Among 13 crystals that contain tantalum, we look for a density of states near the Fermi level of 0.73 states/eV per atom within 0.04 states/eV per atom, computing each candidate with PBE in the unnamed plane-wave code.

Before the search starts, we list the mean nearest-neighbour distance of each candidate from earlier calculations.

```
candidate    structure  mean nearest-neighbour distance (Å)
Ba2TiTaO6       P4/mmm                               2.1835
TaAu7            Im-3m                               2.8592
ScTaFeCo          P4mm                               2.6416
TaO2            rutile                               2.0224
ZrTa2N3         I4/mmm                               2.2043
LiErTa        P6_3/mmc                               2.7285
ZrTi2Ta2Si5        R3m                               2.5720
Hf2Ta3MnSb2         Pm                               2.7089
TiTaSi2           Pmmm                               2.6003
TaNbRu2         P4/mmm                               2.7248
TaVMoC3           P3m1                               2.1570
Ta3W4               R3                               2.7625
Ti2Ta2NbSi5        R3m                               2.5562
```

The choice follows a trend seen in earlier results for crystals that contain tantalum. Those with a larger mean nearest-neighbour distance mostly also have a higher density of states near the Fermi level.

1. The first candidate is LiErTa, and its density of states near the Fermi level comes out as 2.41 states/eV per atom.
2. The result lies above the target. We move to a smaller mean nearest-neighbour distance and choose TaVMoC3 (2.1570 Å), which yields 0.56 states/eV per atom.
3. A linear estimate from the last two results places the target near a mean nearest-neighbour distance of 2.2095 Å. We take ZrTa2N3, the closest remaining candidate at 2.2043 Å, and obtain 0.40 states/eV per atom.
4. Against the rule of thumb, ZrTa2N3 takes us further from the target, so the mean nearest-neighbour distance alone does not decide. The search goes on. Since the result is too low, we go to a larger mean nearest-neighbour distance: Ti2Ta2NbSi5, at 2.5562 Å, gives 0.58 states/eV per atom.
5. To raise the result, we pick TiTaSi2, whose mean nearest-neighbour distance is larger at 2.6003 Å. The calculation gives 0.55 states/eV per atom.
6. With TiTaSi2 we move away from the target despite its mean nearest-neighbour distance. We keep searching. To raise the result, we pick Hf2Ta3MnSb2, whose mean nearest-neighbour distance is larger at 2.7089 Å. The calculation gives 0.72 states/eV per atom.

This crystal matches the target of 0.73 states/eV per atom, and the search stops after six runs.